At which share of Si replaced by Ge does the density of Al8Si3C3 (Cm) reach 3.14 g/cm³, within 0.05 g/cm³? Calculations with PET-MAD-S 1.6 in UPET answer this. Only a discrete set of settings can be examined here, namely 0, 33.3, 66.7 and 100 %.

At 33.3 %, the starting point, the result is 2.85 g/cm³.

The result falls short of the target. One run cannot show the direction, so we try 100 % as well and obtain 3.46 g/cm³.

A straight line through the last two points meets the target at about 65 %. The nearest available setting, 66.7 %, yields 3.15 g/cm³.

The result meets the target of 3.14 g/cm³ within the tolerance, which ends the search after three runs.